### Target mean nearest-neighbour distance across crystals of three elements

The aim is to find, among 15 crystals of three elements, one with a mean nearest-neighbour distance of 2.470 Å, within 0.030 Å. Candidates are calculated one by one with PET-MAD-S 1.6 in UPET. The table lists the known mean atomic mass of each candidate.

| candidate | structure | mean atomic mass (u) |
|---|---|---|
| Zr3HfN4 | R-3m | 63.52 |
| LiPSe2 | Cc | 48.96 |
| Li2CuSn | F-43m | 49.03 |
| K2CO3 | P6_3/mmc | 23.03 |
| Zn4Sb2S | P4/mmm | 76.73 |
| TaPbSe2 | P-6m2 | 136.52 |
| Hf3Ti5Si8 | Pm | 62.47 |
| ZrHfC2 | P-6m2 | 73.43 |
| TaVN2 | Pmm2 | 64.98 |
| TaNbW12 | Cmmm | 177.14 |
| Pb4SeS3 | Pm-3m | 125.49 |
| CdAg2Au | P-3m1 | 131.28 |
| CuAuSn2 | Imm2 | 124.48 |
| CuBiS2 | P3m1 | 84.16 |
| Mg5Cd3S8 | P-4 | 44.70 |

Among crystals of three elements, earlier results link a higher mean atomic mass to a larger mean nearest-neighbour distance in most cases. The search uses this.

The first run, on Pb4SeS3, yields 3.017 Å. Too high, so the search moves to a lower mean atomic mass and takes Li2CuSn (49.03 u), which yields 2.705 Å. This is too high, so the next candidate has a lower mean atomic mass: K2CO3, at 23.03 u. It gives 1.785 Å. By a linear estimate from the last two results, the target lies near a mean atomic mass of 42.39 u. The closest candidate left is Mg5Cd3S8 (44.70 u), which yields 2.467 Å. That matches the target of 2.470 Å, so this is the crystal sought. The search ends after four runs.